I searched for the biaxial strain in the (001) plane at which the in-plane stress of ZnCuAs (half-Heusler) comes to -0.7 GPa, with a tolerance of 0.1 GPa, running PET-MAD-S 1.6 in UPET 0.3.1. Keep in mind that I can only compute at -2, -1, +1 and +2 %.

At -1 % the first calculation gives -0.5 GPa.

The result so far is too high, and more stretching needs more tensile stress. That points to -2 %, and the run there gave -1.1 GPa. The target of -0.7 GPa lies between the results for -2 % and -1 %, which are neighbouring settings, but neither result is within the tolerance. The closer one is -1 %, with -0.5 GPa. A straight line between the two results reaches the target at about -1.3 %.